Target: density of 7.63 g/cm³, within 0.10 g/cm³, among 10 crystals that contain oxygen. Method PBE, program GPAW, one candidate per run. The candidates are listed with their known mean atomic masses:

```
candidate          mean atomic mass (u)
HfSn3O8 (P2/m)                    55.22
PdO (wurtzite)                    61.21
Ca2ZrTiO6 (Fm-3m)                 31.52
LuYAl2O6 (R3)                     41.38
VCrO4 (P-42_1m)                   27.82
HfTi3S4O4 (Cmmm)                  42.86
AlBiO3 (Pmm2)                     56.79
PbZrO3 (R3m)                      69.28
NaReO4 (I4_1/a)                   45.53
HfTiCd2O6 (R3)                    54.72
```

For crystals that contain oxygen, a higher mean atomic mass has mostly been found together with a higher density in earlier results. The next candidate was selected on this basis.

The search begins with NaReO4, which gives 5.07 g/cm³. Too low. Next is PbZrO3, whose mean atomic mass is higher (69.28 u). Result: 7.69 g/cm³. This crystal is the one sought, and the search ends here.